The question for ScNbO4 (P-4m2) is at which pressure its minimum direct gap reaches 2.26 eV, within 0.01 eV. We answer it with PBEsol calculations in GPAW 26.7.0. We cannot choose the setting freely, because runs are possible only at 0, 5, 10 and 20 GPa.

The first run, at 0 GPa, gives 2.18 eV.

Since the first run, made at the end of the range, gave a value that was too low, every setting that could raise it lies on the same side. We take 10 GPa next and find 2.26 eV. With this value inside the tolerance, the search is complete after two runs.